We are looking for a crystal among 12 zirconium-doped crystals that contain carbon whose change in volume per atom is 0.245 %, to within 0.040 %. Each candidate is calculated with PBEsol in the unnamed code, one after the other.

The table below lists the distance to the site's neighbours of each candidate, taken from earlier calculations.

| candidate | crystal structure | defect | mean distance to neighbours (Å) |
|---|---|---|---|
| TiTaC2 | R-3m | Zr-doped, cell of 32 atoms | 2.25 |
| HfTa4C5 | R-3m | Zr-doped, cell of 40 atoms | 2.29 |
| Hf2Ti3C2N3 | R3m | Zr-doped, cell of 40 atoms | 2.26 |
| Ta2GaC | P6_3/mmc | Zr-doped, cell of 32 atoms | 2.25 |
| Ta4VC5 | R-3m | Zr-doped, cell of 40 atoms | 2.26 |
| Ti3AlC | Pm-3m | Zr-doped, cell of 40 atoms | 2.18 |
| NbWCN | Pmm2 | Zr-doped, −4.5% biaxial strain in the (010) plane, cell of 32 atoms | 2.21 |
| HfNbC2 | P4/mmm | Zr-doped, cell of 32 atoms | 2.28 |
| Hf3Ti3C2N4 | Cm | Zr-doped, cell of 36 atoms | 2.24 |
| Ti7TaC4 | R3m | Zr-doped, cell of 48 atoms | 2.23 |
| Ti3AlC2 | P6_3/mmc | Zr-doped, cell of 48 atoms | 2.18 |
| TaC | rock salt | Zr-doped, cell of 54 atoms | 2.27 |

A useful guide comes from earlier results for zirconium-doped crystals that contain carbon: where the distance to the site's neighbours is larger, the change in volume per atom is mostly smaller.

A first run for Zr-doped Ti7TaC4 yields 0.863 %. Too high. We therefore moved to a larger distance to the site's neighbours and took Zr-doped HfNbC2, with 2.28 Å. It yields 0.256 %. This crystal is the one we were looking for, so the search stops here.